The task is to determine at which pressure the band gap of Sn3N4 (Fd-3m) comes to 1.789 eV within 0.030 eV. Each run is a GLLB-SC calculation in GPAW. Before these calculations, the structures were relaxed with r2SCAN, a different method. Only the settings 0, 3, 6, 9 and 12 GPa are open to calculation, so the search proceeds over this list alone.

At 0 GPa, the starting point, the result is 1.417 eV. The first run sat at the very edge of the available settings, and its value came out too low. That leaves only one direction in which to move, so the next run uses 3 GPa. The result is 1.604 eV.

If the last two results are joined by a straight line, the target falls at about 6.0 GPa. We calculate at 6 GPa, the available setting nearest to it, and get 1.785 eV. The result is within the tolerance of the target, so we stop here, having made three runs.

All of the runs described above appear in the following table, kept in their original order.

| pressure (GPa) | band gap (eV) |
|---|---|
| 0 | 1.417 |
| 3 | 1.604 |
| 6 | 1.785 |